# Searching crystals that contain lithium for a target density

We look for a crystal with a density of 5.76 g/cm³, give or take 0.20 g/cm³, among 13 crystals that contain lithium. Each candidate is calculated in turn with SevenNet-l3i5 in SevenNet. Below are the candidates together with their known mean atomic mass.

| candidate | mean atomic mass (u) |
|---|---|
| Li2Al3AuO6 (C2/m) | 32.3 |
| Li4Mg2SnPb (R-3m) | 50.3 |
| Li2TiTa (Pmm2) | 60.7 |
| LiBiO2 (P6_3/mmc) | 62.0 |
| Li2SbAsO6 (R3) | 30.7 |
| LiInS2 (Pna2_1) | 46.5 |
| KNaLi2Te2 (Pmma) | 55.2 |
| LiBSe2 (P3m1) | 43.9 |
| LiGa2Ru (Heusler) | 61.9 |
| Li4CuAgSb2 (R3m) | 55.3 |
| LiNbS3 (R-3) | 39.2 |
| LiAu (CsCl type) | 102.0 |
| Li2Au3F6 (C2/m) | 65.3 |

To choose among the candidates, we relied on a trend seen in earlier results for crystals that contain lithium: a higher mean atomic mass mostly comes with a higher density.

The search begins with Li2SbAsO6. Its density is 4.68 g/cm³. Since the value is too low, the next choice is LiNbS3, with a higher mean atomic mass of 39.2 u. Its result is 3.22 g/cm³. Here the result for LiNbS3 went against the trend in mean atomic mass, moving away from the target. We take this into account and continue. Since the value is too low, the next choice is Li2TiTa, with a higher mean atomic mass of 60.7 u. Its result is 5.81 g/cm³. This is within the tolerance of the target value, so this crystal is the one we wanted and no further candidates need to be checked.